At what biaxial strain in the (001) plane is the mean nearest-neighbour distance of CsCu2Cl3 (Cmcm) equal to 2.509 Å, within 0.001 Å? We settle this with PBEsol calculations in VASP. In this set of calculations, runs are possible at 0, +1.5, +3 and +4.5 % and nowhere in between.

The first run, at 0 %, gives 2.484 Å. So far the result is too low. We know that stretching a crystal usually moves its atoms apart. That points us to +3 %, and this run gives 2.499 Å. Going by a straight line through the two latest runs, the target sits at about +5.0 %. We run at +4.5 % and obtain 2.509 Å. This is within the tolerance, and no further runs are needed.